Here 10 crystals that contain oxygen are searched for a volume per atom of 12.085 Å³, within 0.100 Å³, with one candidate at a time calculated by PBEsol0 in the unnamed code. Listed below is the mean atomic mass of every candidate, which is known in advance.

```
candidate	structure	mean atomic mass (u)
PbO2	rutile	79.7
Ba2SnO4	I4/mmm	65.3
Hf3PbO8	Immm	72.6
HfPbO4	I4_1md	74.9
BiFeO3	R3c	62.6
HfZnO3	R-3	58.4
HfO2	rutile	70.2
ZnSnO3	R-3	46.4
HfPb3O8	Immm	77.3
HfO2	Pca2_1	70.2
```

Since earlier results for crystals that contain oxygen show a higher mean atomic mass mostly going with a larger volume per atom, the candidates are chosen accordingly.

For ZnSnO3, the first candidate, the result is 11.095 Å³. That is too low, so a crystal with a higher mean atomic mass comes next: HfZnO3, whose mean atomic mass is 58.4 u. It gives 11.286 Å³. With the result below the target, BiFeO3 is chosen for its higher mean atomic mass of 62.6 u. It gives 12.113 Å³. Since this is within the tolerance of the target value, this crystal is the one that was looked for, found after three runs.